This section searches for the biaxial strain in the (0001) plane that gives SiC (P6_3mc) a density of 3.25 g/cm³, within 0.01 g/cm³, using LDA in CP2K. The workflow can run calculations only at -1, 0, +1 and +2 %.

The search begins with a run at 0 %, which gives 3.30 g/cm³. So far the result is too high, and stretching a crystal usually lowers its density. The search therefore moves to +1 %, on the side that corrects this, and obtains 3.25 g/cm³. The result is within the tolerance, which ends the search.